For AlGa2P3 (I-4m2) I look for the biaxial strain in the (110) plane that brings the density to 3.588 g/cm³, give or take 0.005 g/cm³, using PBEsol in VASP. The settings available to me are -1, 0, +1 and +2 %, and no others.

Starting point: 0 %, giving 3.550 g/cm³. The value so far is too low. Since stretching a crystal usually lowers its density, I moved to −1 %, which gives 3.589 g/cm³. This is close enough to 3.588 g/cm³, and the search ends.